Finding the pressure at which Al4As3N (Amm2) reaches a set density

Question: which pressure gives Al4As3N (Amm2) a density of 4.06 g/cm³, within 0.01 g/cm³? It is answered by runs with r2SCAN in VASP. Only the following settings are available: 0, 2, 4, 6 and 8 GPa.

A first calculation at 0 GPa yields 3.76 g/cm³. So far the result is too low, and pressure raises the density. This points to 2 GPa as the next setting. It gives 3.84 g/cm³. From the last two runs, a linear estimate gives about 7.5 GPa. Of the settings available, 8 GPa is nearest: 4.06 g/cm³. This is within the tolerance, so the search ends here.